Which of 10 crystals of space group P-6m2 that contain sulfur has a formation energy of -0.945 eV/atom, within 0.020 eV/atom? To answer this, r2SCAN+D3(BJ) calculations in the unnamed plane-wave code were run for one candidate at a time. The volume per atom of each candidate was known from earlier calculations and is listed below.

```json
[
  {"candidate": "WMoSe2S2", "volume per atom (Å³)": 19.2},
  {"candidate": "MoSeS", "volume per atom (Å³)": 19.1},
  {"candidate": "TiMoS4", "volume per atom (Å³)": 18.5},
  {"candidate": "NbMoS4", "volume per atom (Å³)": 18.6},
  {"candidate": "NbSnS4", "volume per atom (Å³)": 21.0},
  {"candidate": "W3MoS8", "volume per atom (Å³)": 17.9},
  {"candidate": "TiReS4", "volume per atom (Å³)": 18.3},
  {"candidate": "WMoS4", "volume per atom (Å³)": 17.9},
  {"candidate": "NbReS4", "volume per atom (Å³)": 18.5},
  {"candidate": "MoSnS4", "volume per atom (Å³)": 20.1}
]
```

Earlier data on crystals of space group P-6m2 that contain sulfur linked a larger volume per atom with a higher formation energy in most cases. This relation, limited to crystals of space group P-6m2 that contain sulfur, directed the search.

Candidate 1, WMoS4, gave a formation energy of -1.033 eV/atom.

Too low. A larger volume per atom was sought, and TiReS4, at 18.3 Å³, gave -0.949 eV/atom.

It matched -0.945 eV/atom within the tolerance, which identified it as the crystal looked for. The search took two runs.